## A search for a given band gap among crystals of four elements

The goal is a band gap of 3.44 eV, within 0.20 eV. There are 13 crystals of four elements to choose from, and each is calculated with HSEsol in VASP only when needed. Structures were not relaxed with the method used here but earlier, with r2SCAN.

The mean atomic mass of each candidate is already known and is listed below:

| candidate | structure | mean atomic mass (u) |
|---|---|---|
| GaIn5As3P3 | P3m1 | 80 |
| Al2In2AsP3 | Amm2 | 56 |
| Al4In2As5P | Pm | 62 |
| Zn3Cd3Se2S4 | P3m1 | 68 |
| MnH4Cl2O2 | C2/m | 18 |
| Hf2TiVO8 | Imm2 | 49 |
| Hg2Pb4SeS5 | P3m1 | 122 |
| YAl2GaN4 | Pm | 34 |
| Ba2ScTaO6 | Fm-3m | 60 |
| Y3InPN3 | P4/mmm | 57 |
| Ba2TaGaO6 | Fm-3m | 62 |
| TaNb3As2P2 | Cm | 84 |
| SrTi2PbO6 | P4/mmm | 49 |

Among crystals of four elements, earlier results show that a higher mean atomic mass mostly goes with a smaller band gap. We use this to choose the next candidate.

We start with TaNb3As2P2. Its band gap comes out as 0.00 eV. Since the result is too low, we pick a crystal with a lower mean atomic mass, namely YAl2GaN4 (34 u), and get 3.32 eV. That is within the tolerance, so this crystal is the answer, found after two runs.